This search looks for the biaxial strain in the (001) plane at which the mean nearest-neighbour distance of Hf4CuAu (C2/m) comes to 2.8335 Å, within 0.0030 Å, using PBEsol in CP2K. For this question, the workflow performs runs at -3, -2, -1 and 0 % and at no intermediate setting.

A first run at 0 % returns 2.8599 Å. The current result is too high, and stretching a crystal usually moves its atoms apart. The next run therefore uses -1 % and yields 2.8438 Å. A straight line through the two latest results meets the target near -1.6 %, so the next run uses -2 % and returns 2.8272 Å. Between -2 % and -1 % there is no further setting, and the target of 2.8335 Å sits between their results. Neither is within the tolerance. The search reports -2 % as the closest, at 2.8272 Å, and estimates by a straight line that the target lies near -1.6 %.